## Searching among crystals of three elements for a chosen band gap

We seek a crystal with a band gap of 6.68 eV, within 0.20 eV, among 11 crystals of three elements. Each candidate is calculated in turn with r2SCAN+rVV10, using the unnamed code.

The formation energy of every candidate is known from earlier calculations. The following table collects these values.

```
candidate          formation energy (eV/atom)
ZrNi2Si2 (I4/mmm)                       -0.86
YPO4 (I4_1/amd)                         -3.36
MgSn3O4 (Amm2)                          -1.69
In4SeS (P-3m1)                          -0.41
InPO4 (I4_1/amd)                        -2.28
ZnSn3O4 (Amm2)                          -1.37
ZnCd5O6 (P31m)                          -1.27
Si7Ge2C5 (R3m)                           0.06
Mg3Sn5O8 (P4mm)                         -1.80
As4SeS (P-3m1)                          -0.03
GaIn6As7 (R3)                           -0.37
```

For crystals of three elements, the band gap has mostly decreased as the formation energy increased in earlier results. The choice of the next candidate follows this pattern. The first candidate is InPO4. Its band gap comes out as 4.04 eV. The result is below the target. Moving to a lower formation energy leads to YPO4, whose formation energy is -3.36 eV/atom. The calculation gives 6.60 eV. With this result the sought crystal is found. The search is complete.